## Screening crystals that contain gallium for a given Young's modulus

Using MACE 0.3.16 with MACE-MPA-0, the Young's modulus is calculated for candidates from 11 crystals that contain gallium, one at a time, until one reaches 89.1 GPa within 7.0 GPa.

The candidates and their volume per atom, as obtained in earlier calculations, are tabulated below.

<table>
<tr><th>candidate</th><th>volume per atom (Å³)</th></tr>
<tr><td>LiGa4Fe6 (R-3m)</td><td>13.4</td></tr>
<tr><td>Sc3Ga2N5 (C2/m)</td><td>10.8</td></tr>
<tr><td>GaB5P6 (Cm)</td><td>12.8</td></tr>
<tr><td>LuGaGe (Imma)</td><td>19.7</td></tr>
<tr><td>La2MnGa6 (Fm-3m)</td><td>20.3</td></tr>
<tr><td>GaAl3As4 (P3m1)</td><td>23.6</td></tr>
<tr><td>Al3Ga3In2N8 (Pm)</td><td>12.3</td></tr>
<tr><td>GaAuO2 (R-3m)</td><td>12.6</td></tr>
<tr><td>Ga2In2Sb3As (Pm)</td><td>31.5</td></tr>
<tr><td>Ga3AlAs4 (P-43m)</td><td>23.6</td></tr>
<tr><td>Zn4Ga2O7 (P6_3/mmc)</td><td>11.7</td></tr>
</table>

Previous results show a tendency, within crystals that contain gallium, for a larger volume per atom to go with a lower Young's modulus. This informs the order in which candidates are examined.

1. First to be calculated is Zn4Ga2O7, with a Young's modulus of 123.9 GPa.
2. Since the result is above the target, LiGa4Fe6 is chosen next for its larger volume per atom of 13.4 Å³. Its result is 130.3 GPa.
3. LiGa4Fe6 does not follow the expected trend: its result is further from the target. The volume per atom alone is therefore not a reliable guide, and the search carries on. With the value above the target, a candidate with a larger volume per atom is needed, and La2MnGa6 (20.3 Å³) gives 101.2 GPa.
4. This is too high, so a crystal with a larger volume per atom comes next: GaAl3As4, whose volume per atom is 23.6 Å³. It gives 88.5 GPa.

With this the search is complete after four runs: this is the crystal required.